Which of 12 crystals of the CsCl type has a longitudinal speed of sound of 3.24 km/s, to within 0.10 km/s? Candidates are calculated one after another with PBEsol in SIESTA.

The table below shows the mean nearest-neighbour distance of each candidate, as obtained in earlier calculations.

| candidate | mean nearest-neighbour distance (Å) |
|---|---|
| KBr | 3.4016 |
| LaZn | 3.1926 |
| YAu | 3.0572 |
| VMn | 2.4605 |
| GaRu | 2.5995 |
| ZrRu | 2.8025 |
| ScRu | 2.7457 |
| KNa | 4.0264 |
| LaAg | 3.2411 |
| NbMo | 2.7723 |
| MgAg | 2.8507 |
| TlBr | 3.3969 |

In earlier results for crystals of the CsCl type, those with a larger mean nearest-neighbour distance have, for the most part, a lower longitudinal speed of sound. The selection of candidates takes this into account.

KNa is taken as the starting candidate, and its longitudinal speed of sound is found to be 3.12 km/s. This lies below the target. With its smaller mean nearest-neighbour distance of 3.4016 Å, KBr is calculated next and gives 3.29 km/s. With this result inside the tolerance, the crystal sought has been found after two runs.